Which strain along [001] under uniaxial stress brings the volume per atom of YTaGe2O8 (I-4m2) to 12.048 Å³, give or take 0.010 Å³? Runs with PBEsol in VASP settle it. The available runs cover 0, +1.5, +3 and +4.5 % and nothing in between.

The first run, at 0 %, gives 11.839 Å³. So far the result is too low, and stretching a crystal usually gives it more volume. That points the search toward +3 %, where the value becomes 11.976 Å³. A straight line through the last two runs reaches the target at about +4.6 %. The nearest available setting is +4.5 %, which gives 12.045 Å³. With the target reached within the tolerance, no further runs are needed. In total the search took three runs.

The following table collects each run described so far, from first to last.

| strain (%) | volume per atom (Å³) |
|---|---|
| 0 | 11.839 |
| 3 | 11.976 |
| 4.5 | 12.045 |